**Adjustment of the lattice parameter a of Ge4Te3S (Cm) through the share of Ge replaced by Ga**

Runs at different values of the share of Ge replaced by Ga were performed with PBE in the unnamed plane-wave code in order to bring the lattice parameter a of Ge4Te3S (Cm) to 12.00 Å, within 0.01 Å. Only the settings 0, 4.17, 6.25 and 12.5 % could be sampled in the runs.

The search is started at 6.25 %, which yields 11.91 Å. With the value too low and the direction of change not yet known, a second setting, 4.17 %, is tried. This gives 11.92 Å. The target has not yet been reached in the direction taken, and the search is continued at 0 %, where 12.00 Å is obtained. This is within the tolerance of the target, 12.00 Å, and the search was ended after three runs.